## Biaxial strain in the (11-20) plane required for a given density of states near the Fermi level of CoNiPt (P3m1)

At which biaxial strain in the (11-20) plane does the density of states near the Fermi level of CoNiPt (P3m1) come to 1.14 states/eV per atom, within 0.01 states/eV per atom? Calculations with PBEsol, performed in GPAW, are used to answer this. Only the following settings can be evaluated: -1.5, 0, +1.5 and +3 %.

The search begins at 0 %, which gives 1.16 states/eV per atom.

With the value too high and only one run available, the correct direction is unknown. A run at +3 % gives 1.22 states/eV per atom.

A straight line through the last two runs reaches the target at about -1.0 %. The nearest available setting is -1.5 %, which gives 1.14 states/eV per atom.

This is within the tolerance of the target, and the search ends.